Among 12 crystals that contain gallium, we are looking for one with a minimum direct gap of 3.58 eV, within 0.06 eV. We compute the minimum direct gap for one crystal after another, using PBE0@PBE in GPAW. One thing to keep in mind is that the structures were relaxed with rev-vdW-DF2 before these calculations were done.

To guide the choice we have the mean atomic mass for all candidates, as listed here.

```
candidate,structure,mean atomic mass (u)
Ga2AsBr,R3m,73.57
GaInAsCl,R3m,73.73
Ga2PBr,R3m,62.58
Ga2Cd2O5,P-3m1,49.36
AlGaBN3,Cmcm,24.92
GaN,Fmm2,41.87
GaN,P6_3/mmc,41.87
GaTe,P6_3/mmc,98.66
GaSe,P6_3/mmc,74.35
GaS,P6_3/mmc,50.89
GaB3As2N2,Pmm2,35.00
Ga2PI,R3m,74.33
```

Earlier results for crystals that contain gallium show that those with a higher mean atomic mass mostly have a smaller minimum direct gap, and we use this to guide the choice. Starting with GaS, the minimum direct gap is 3.23 eV. This is below the target. The next crystal is GaN (Fmm2), whose mean atomic mass of 41.87 u is lower. It gives 3.55 eV. So this crystal is the one we wanted, and we are done.